To find the biaxial strain in the (0001) plane for which the volume per atom of Cs4Au6S5 (P31m) equals 33.102 Å³ within 0.060 Å³, we run a series of PBEsol calculations in GPAW. We can run calculations at 0, +1.5, +3 and +4.5 %, and at no other settings.

At 0 %, the starting point, the result is 32.416 Å³. It is well established that stretching a crystal usually gives it more volume. With the current value too low, the sensible next choice is +3 %, and it yields 33.129 Å³.

This meets the tolerance, and the search ends here, having taken two runs in total. An interpolation between the runs places the exact value of 33.102 Å³ at roughly +2.89 %.